For Sc2TeSe2 (R3m), we searched for the share of Se replaced by S that brings the volume per atom to 26.3 Å³, allowing a deviation of 0.1 Å³, using rVV10 as implemented in the unnamed plane-wave code. Runs are available at 0, 25, 50, 75 and 100 % and at no other settings.

Beginning at 25 %, we find 25.6 Å³. Since the result is too low and one run alone does not show the direction, a second run followed at 50 %. It yields 25.2 Å³. This was a step in the wrong direction. Going to the other side instead, at 0 %, gives 26.3 Å³. The result falls within the tolerance, so this setting is the one we keep.

We list the complete sequence of runs below, from first to last.

| share replaced (%) | volume per atom (Å³) |
|---|---|
| 25 | 25.6 |
| 50 | 25.2 |
| 0 | 26.3 |